The task is to find the strain along [100] under uniaxial stress at which the density of TaWMo2N2 (P2_1/m) reaches 13.030 g/cm³, within 0.009 g/cm³. We answer it with SevenNet-0 calculations in SevenNet 0.13.0. Calculations are available only at -3, -1.5, 0, +1.5 and +3 %, so the answer has to be chosen from among these settings.

We begin at 0 % and obtain 13.067 g/cm³.
The result up to now is too high. It is known that stretching a crystal usually lowers its density, so the setting should be changed in that sense, and we therefore try +3 %, obtaining 12.985 g/cm³.
Taking the last two runs as points on a straight line puts the target at roughly +1.4 %. Running at +1.5 %, as near to that as the settings allow, gives 13.025 g/cm³.
Since this lies within the tolerance of the target value, we stop here, having made three runs in total.